Which of 13 crystals that contain cadmium has a transverse speed of sound of 2.29 km/s, to within 0.03 km/s? To answer this, the transverse speed of sound is calculated candidate by candidate with Stillinger-Weber, using LAMMPS 22 Jul 2025.

The table below gives the known mean atomic mass of all candidates.

| candidate | mean atomic mass (u) |
|---|---|
| Cd3SeS2 (I-4m2) | 80.1 |
| Cd6Se5S (R3) | 91.8 |
| ZnCd4HgTe3Se3 (Cm) | 111.3 |
| Cd3HgTe3S (Imm2) | 119.1 |
| Cd4HgSe5 (Imm2) | 104.5 |
| Cd4SeS3 (Amm2) | 78.1 |
| Cd4TeSe2S (P-42m) | 95.9 |
| Cd4Hg2TeSe5 (P3m1) | 114.4 |
| ZnCd3Te3S (R3m) | 102.2 |
| CdHg5Te3S3 (P3m1) | 132.9 |
| ZnCd7Te4Se2S2 (Pm) | 99.0 |
| HgCdSe2 (P3m1) | 117.7 |
| Cd2HgSeS2 (I-4m2) | 94.8 |

Among crystals that contain cadmium, a higher mean atomic mass has in earlier results mostly gone together with a lower transverse speed of sound. The search uses this to decide which candidate to try. The first candidate is HgCdSe2, for which the transverse speed of sound comes out as 1.88 km/s. This is too low, so the next candidate should have a lower mean atomic mass. We choose ZnCd7Te4Se2S2, whose mean atomic mass is 99.0 u, and obtain 2.15 km/s. The straight line through the last two results hits the target near 89.3 u in mean atomic mass. Of the crystals left, Cd6Se5S is nearest, with 91.8 u. It comes out at 2.42 km/s. By a straight line through the last two results, the target lies near a mean atomic mass of 95.3 u. Cd2HgSeS2 comes closest among the rest (94.8 u) and gives 2.29 km/s. The crystal therefore matches the target within the tolerance and is the one the search was looking for.